Selecting from crystals of four elements by effective electron mass

This workflow searches 10 crystals of four elements for one whose effective electron mass equals 1.87 mₑ to within 0.02 mₑ, calculating candidates one after another with mBJ in VASP. Before these calculations, the crystal structures had been relaxed with a different method, PBEsol.

The table below lists the band gap of each candidate, as known from earlier calculations.

| candidate | band gap (eV) |
|---|---|
| ZnCd3Se2S2 (P3m1) | 2.122 |
| LiInH2F2 (R3m) | 4.873 |
| YScAl4N6 (Pm) | 2.256 |
| Sr2HfSnS6 (P-3m1) | 1.558 |
| AlGaInP3 (P3m1) | 2.004 |
| NaLiBi2Se4 (P4mm) | 0.520 |
| HfSi2SnO8 (Imm2) | 4.664 |
| Sc4AlGaN6 (Cm) | 1.933 |
| SiGe2SnO8 (C2) | 5.131 |
| ZrHfGe2O8 (I-4) | 5.513 |

For crystals of four elements, a larger band gap has mostly been found together with a larger effective electron mass in earlier results. The search uses this to decide which candidate to calculate next. The first calculation, for HfSi2SnO8, yields 0.41 mₑ. With the last result too low, ZrHfGe2O8 is chosen next for its larger band gap of 5.513 eV. Its calculation gives 1.86 mₑ. Since the result lies within the tolerance around the target of 1.87 mₑ, this crystal is the one sought, and the search is complete.